For AlNi3 (Cu3Au type), the question is which strain along [111] under uniaxial stress gives a volume per atom of 11.06 Å³ within 0.01 Å³. It is answered with EAM calculations, run in LAMMPS. For this question the available settings are -1.6, -0.8, 0, +0.8 and +1.6 %. No other values can be computed.

The search starts at 0 %, with a result of 11.03 Å³. It is known that stretching a crystal usually gives it more volume. As the value obtained so far is too low, the search moves to +1.6 %, and the result there is 11.13 Å³. The last two results, joined by a straight line, reach the target at about +0.48 %. A run at +0.8 %, the nearest setting, gives 11.08 Å³. Since the results for 0 % and +0.8 % bracket 11.06 Å³ but neither is within the tolerance, no available setting meets the target. The closest result, 11.08 Å³, comes from +0.8 %. A linear estimate between the two puts the target at approximately +0.48 %.